At which pressure does the volume per atom of PdTe2 (CdI2 type) come to 25.009 Å³, within 0.200 Å³? We answer this with calculations using MACE-MPA-0 in MACE. We restrict the calculations to the settings 0, 1.5, 3 and 6 GPa, since the setup admits no others.

We begin with a run at 0 GPa. It gives 25.409 Å³. The current value is too high. Since pressure lowers the volume per atom, the search moves to 1.5 GPa, which gives 24.639 Å³. The target of 25.009 Å³ lies between the results for the neighbouring settings 0 GPa and 1.5 GPa, but neither result falls within the tolerance. The closest is 1.5 GPa with 24.639 Å³. A straight line between the two results reaches the target at about 0.8 GPa.